# A survey of crystals that contain calcium for a target electronic permittivity

Which of 11 crystals that contain calcium attains an electronic permittivity of 3.614, within a tolerance of 0.070? Candidates are calculated in turn, at the r2SCAN+D4 level in the unnamed plane-wave code.

Earlier calculations give the minimum direct gap of each candidate, as listed in the table below.

<table>
<tr><th>candidate</th><th>minimum direct gap (eV)</th></tr>
<tr><td>CaI2 (Pnnm)</td><td>3.9</td></tr>
<tr><td>CaF2 (fluorite)</td><td>8.3</td></tr>
<tr><td>Ca2SiO4 (I4/mmm)</td><td>5.7</td></tr>
<tr><td>Ca2ZnO3 (P-3m1)</td><td>4.0</td></tr>
<tr><td>CaO (rock salt)</td><td>4.6</td></tr>
<tr><td>CaF2 (Pnnm)</td><td>7.6</td></tr>
<tr><td>SrCa2O3 (Immm)</td><td>3.4</td></tr>
<tr><td>CaCl2 (Pnnm)</td><td>6.1</td></tr>
<tr><td>Ca2MgO3 (P-3m1)</td><td>5.2</td></tr>
<tr><td>CaBr2 (Pnnm)</td><td>5.1</td></tr>
<tr><td>Ca2CdO3 (P-3m1)</td><td>3.3</td></tr>
</table>

Among crystals that contain calcium, a larger minimum direct gap has generally gone together with a lower electronic permittivity in earlier results. The search makes use of this. Starting with Ca2MgO3, one obtains an electronic permittivity of 3.454. Being too low, the result points towards a smaller minimum direct gap. The choice falls on CaO (4.6 eV), which gives 3.525. Of the candidates not yet calculated, CaI2, with a minimum direct gap of 3.9 eV, lies nearest to the linear estimate of 3.8 eV. It gives 3.602. This is the crystal that was looked for, and no further candidates need be examined.